### Which biaxial strain in the (0001) plane gives SbI3 (R-3) the wanted volume per atom

This entry tracks a search over biaxial strain in the (0001) plane for SbI3 (R-3). The target is a volume per atom of 41.762 Å³ within 0.100 Å³, and each run uses PBE+D3(BJ) in VASP 6.6.1. Runs can be done at 0, +1, +2 and +3 % only.

First run at 0 %: 40.308 Å³. Current result is too low, and stretching a crystal usually gives it more volume. That points to +2 %, which comes out at 41.417 Å³.

The target should fall at about +2.6 %, going by a straight line through the last two runs. +3 % is the nearest available choice and gives 41.970 Å³. Between the neighbouring settings +2 % and +3 % the result passes 41.762 Å³, but neither run lands within tolerance. Best available is +3 % (41.970 Å³). Interpolating linearly gives about +2.6 %.

Runs so far, in chronological order:

| strain (%) | volume per atom (Å³) |
|---|---|
| 0 | 40.308 |
| 2 | 41.417 |
| 3 | 41.970 |